The aim is to find the share of Gd replaced by Y at which GdScO3 (Pnma) has a lattice parameter a of 5.761 Å, within 0.001 Å. The lattice parameter a is calculated with SevenNet-l3i5+D3(BJ) in SevenNet. The available settings are restricted to 0, 25, 50, 75 and 100 %.

Starting point: 25 %, with a result of 5.754 Å. The value is too low. With a single run the direction is unknown, so a second run follows at 50 %, giving 5.746 Å. By a linear estimate through the last two points, the target lies at about 3 %. The next run uses 0 % and yields 5.761 Å. This is within the tolerance of the target, and the search stops after three runs.